Using PBEsol in GPAW 26.7.0, we look for the share of Ge replaced by Sn that brings the volume per atom of SiGe (Cm) to 21.5 Å³, with a tolerance of 0.3 Å³. The available settings are limited to 0, 33.3, 66.7, 83.3 and 100 %.

Our first try is at 66.7 %, which gives 24.9 Å³.

Since the value is too high and one run shows no direction, we add a run at 33.3 %. It comes out at 23.1 Å³.

The last two runs, joined by a straight line, put the target at roughly 4 %. At 0 %, the closest setting to that, the result is 21.4 Å³.

That is within the tolerance, so the search ends here.